The goal is a density of 4.921 g/cm³ for Ti2Al3Ru (I-4m2), within 0.008 g/cm³. We change the biaxial strain in the (001) plane and calculate the density with PBEsol, using Quantum ESPRESSO 7.5. The available settings are -1.2, 0, +1.2 and +2.4 %. No other values can be used.

First we calculate at 0 %. This gives 5.032 g/cm³. The current value is too high. Because stretching a crystal usually lowers its density, the next setting is +1.2 %. This run gives 4.977 g/cm³. A linear estimate from the last two runs gives about +2.4 %. The nearest setting available is +2.4 %. There we get 4.926 g/cm³. The result is within the tolerance. The search is done.

Here are all the runs, listed in the order in which they were done.

```
strain (%)  density (g/cm³)
0                     5.032
1.2                   4.977
2.4                   4.926
```